The question is at which strain along [0001] under uniaxial stress the volume per atom of ScAlO3 (R32) equals 10.40 Å³, to within 0.01 Å³. It is answered by PBE calculations carried out in GPAW. Runs are available only at the following settings: -2.4, -1.2, 0, +1.2 and +2.4 %.

First run: setting 0 %, result 10.34 Å³. Because stretching a crystal usually gives it more volume, and the value obtained so far is too low, the search moves to +2.4 %. This run gives 10.47 Å³. A straight line through the last two runs reaches the target at about +1.1 %. The nearest available setting is +1.2 %, which gives 10.40 Å³. This is within the tolerance, and the search ends.